# Search among crystals of space group Cm that contain arsenic for a given band gap

The question is which of 10 crystals of space group Cm that contain arsenic reaches a band gap of 1.21 eV to within 0.05 eV. Candidates are calculated one after another with SCAN in VASP. No relaxation was performed at this stage. The structures had already been relaxed with PBEsol. The mean atomic mass of each candidate is already known and is listed below.

```
candidate   mean atomic mass (u)
Al4SbAs3                   56.81
Al2In4As5P                 76.57
AlIn3As2P2                 72.90
Ga4SbAs3                   78.18
In4SbAs3                  100.73
AlIn5As6                   87.55
Ga6Sb5As                   91.84
ReMoAs2P2                  82.33
Al4AsP3                    34.47
GaIn4As5                   90.36
```

Among crystals of space group Cm that contain arsenic, earlier calculations indicate that a higher mean atomic mass usually goes with a smaller band gap, and the search is guided accordingly.

1. GaIn4As5 is calculated first, giving a band gap of 0.00 eV.
2. Too low. Moving to a lower mean atomic mass, the search takes Al4SbAs3, whose mean atomic mass is 56.81 u, and obtains 1.29 eV.
3. The result exceeds the target. The next candidate therefore has a higher mean atomic mass: AlIn3As2P2 (72.90 u), which gives 0.99 eV.

No crystal was found to meet the target of 1.21 eV. According to the rule governing the search and the values obtained so far, the required mean atomic mass lies between 56.81 u and 72.90 u, and none of the untried candidates lies within that span. Closest recorded value: 1.29 eV, for Al4SbAs3.